Calculations with PBEsol in VASP were run to find the biaxial strain in the (11-20) plane that brought the minimum direct gap of BeCd3Se2S2 (P3m1) to 0.808 eV within 0.010 eV. Only the settings -0.5, 0, +0.5 and +1 % were available for runs.

The starting point was 0 %. The result was 0.844 eV.

Too high. A further run at -0.5 % was made to establish the direction and returned 0.853 eV.

The result moved away from the target. The search switched to the other side, at +0.5 %, which gave 0.781 eV.

Although 0.808 eV fell between the results for 0 % and +0.5 %, neither was within the tolerance, and these two settings were adjacent. The closest run was +0.5 %, which gave 0.781 eV. By linear interpolation, the target corresponded to about +0.29 %.